We searched for the biaxial strain in the (0001) plane that brings the band gap of MgCd2S3 (P3m1) to 1.267 eV within 0.010 eV, using WC in GPAW 26.7.0. All crystal structures had been relaxed with PBEsol before these calculations. Runs are available only at 0, +1.2, +2.4 and +3.6 %.

A first calculation at +1.2 % yields 1.456 eV. That is too high, and one run does not show which way to go, so a second run follows at 0 %. It gives 1.465 eV.

Since the last step led away from the target, a run at +2.4 % on the opposite side follows, yielding 1.377 eV. Still short of the target after the last step, we go further to +3.6 %, which yields 1.264 eV. That matches 1.267 eV within tolerance, so the search stops here, after four runs.